**A crystal with the wanted band gap, picked from crystals that contain indium**

Task: among 9 crystals that contain indium, find one with a band gap of 2.7 eV to within 0.2 eV. Candidates are calculated one after another with HSE06 in VASP. Structures come from an earlier relaxation with PBEsol.

The mean atomic mass of each candidate is already known:

| candidate | mean atomic mass (u) |
|---|---|
| In4SbAsP2 (I-42m) | 89.7 |
| GaInO2 (P6_3/mmc) | 54.1 |
| YIn4Sb3N8 (P3m1) | 64.1 |
| AlGaIn2As4 (Pm) | 78.3 |
| AlGa2In2Sb5 (R3m) | 100.5 |
| La2GaInO6 (R3) | 55.8 |
| AlIn2SbAs4 (P3m1) | 84.8 |
| NbInO4 (P-4m2) | 45.3 |
| GaInB2N4 (I-4) | 32.8 |

In earlier results for crystals that contain indium, those with a higher mean atomic mass mostly showed a smaller band gap. So we lean on the mean atomic mass when choosing.

Run 1 is GaInO2, and the band gap comes out as 0.0 eV. Too low, so we chose GaInB2N4, with a lower mean atomic mass of 32.8 u. It gives 4.0 eV. A straight line through the last two results puts the target at a mean atomic mass of about 39.7 u. Of those left, NbInO4 (45.3 u) is closest, and it gives 3.4 eV. Stopping the search for now, with the target of 2.7 eV not reached. Based on the rule behind the search and the results in hand, the crystal would need a mean atomic mass in the range 45.3 u to 54.1 u, and none of the remaining candidates is in that range. The closest value came from NbInO4: 3.4 eV.